The aim is to find the biaxial strain in the (001) plane at which MnFeNi6 (P4/mmm) has an in-plane stress of -5.4 GPa, to within 0.5 GPa. I use LDA in VASP 6.6.1. Runs are available at -1.6, -0.8, +0.8 and +1.6 % and at no other settings.

I start at -0.8 % and obtain -2.6 GPa. The value so far is too high. Since more stretching needs more tensile stress, I moved to -1.6 %, which gives -5.6 GPa. That is within the tolerance, so the search ends here. Exactly -5.4 GPa would lie at roughly -1.547 %, interpolating between runs.